# A target band gap among crystals of space group Pm

The task: find one of 15 crystals of space group Pm whose band gap is 1.41 eV, within 0.10 eV. We calculate candidates one by one with HSE06@PBE in GPAW. The crystal structures come from an earlier relaxation with PBE.

For all candidates the mean atomic mass is known in advance. Here it is:

```
candidate,mean atomic mass (u)
Ge2SiN4,33
Hf3Si3N8,52
Al2GaIn5N8,51
Zn7HgS8,57
HfSi2Ge2SnN8,44
RbNaH2O2,24
Hf5GeN8,77
Mg2ZnCdS4,44
Mg3PbTe2Se2,87
Mg2ZnCdSe4,68
Mg4TeSeS2,46
Mg2ZnCdTe4,92
Pb4TeSe2S,143
ZrHf2SnO8,58
Al2In2CdHgO8,52
```

Earlier data on crystals of space group Pm show a trend. Those with a higher mean atomic mass mostly have a smaller band gap. We let this trend guide the search.

We start with Mg3PbTe2Se2. The result is 1.98 eV.

This is too high. So we pick a crystal with a higher mean atomic mass: Mg2ZnCdTe4, with 92 u. It gives 2.15 eV.

Here the guide does not hold. Mg2ZnCdTe4 moves away from the target, so the mean atomic mass is not the whole story. We go on. We need a lower value, so we move to a higher mean atomic mass. Pb4TeSe2S has 143 u and gives 1.45 eV.

This is the crystal we are looking for, so the search ends.